For HfTiN (Cmmm), the strain along [010] under uniaxial stress was sought at which the density equalled 9.46 g/cm³ to within 0.01 g/cm³. The density was calculated with PBE using the unnamed plane-wave code. Only the settings -2.4, -1.2, 0, +1.2 and +2.4 % were accessible to the calculations.

At 0 %, the initial calculation yielded 9.52 g/cm³. The current value was too high, and because stretching a crystal usually lowers its density, the search turned to the side this implied. At +2.4 % the result was 9.40 g/cm³. Drawing a straight line through the two most recent results gave an estimate of about +1.2 %. At +1.2 %, the nearest setting available, the value was 9.46 g/cm³. The run at +1.2 % gave 9.46 g/cm³, which met the target of 9.46 g/cm³, so the search concluded after three runs.